**Screening crystals of space group P-6m2 for a target density of states near the Fermi level**

Here we search 9 crystals of space group P-6m2 for a density of states near the Fermi level of 1.902 states/eV per atom, allowing 0.030 states/eV per atom either way. Every calculation is an RPBE run in Quantum ESPRESSO 7.5, made for one candidate before moving on. For every candidate the mean atomic mass is known beforehand, as listed here.

```
candidate,mean atomic mass (u)
IrRu3,124
WMoN2,77
TaNbP2,84
Pt3Ir,194
IrMo3,120
TaNbC2,74
Cd2BiCl,117
TaNbN2,75
HfWN2,98
```

For crystals of space group P-6m2, earlier results indicate that the density of states near the Fermi level is mostly higher where the mean atomic mass is higher. We let this steer the search.

The search opens with TaNbP2, which gives 0.183 states/eV per atom. Since the value is too low, we choose Pt3Ir, with a higher mean atomic mass of 194 u, and obtain 1.891 states/eV per atom. This crystal is therefore the one we wanted, found after two runs.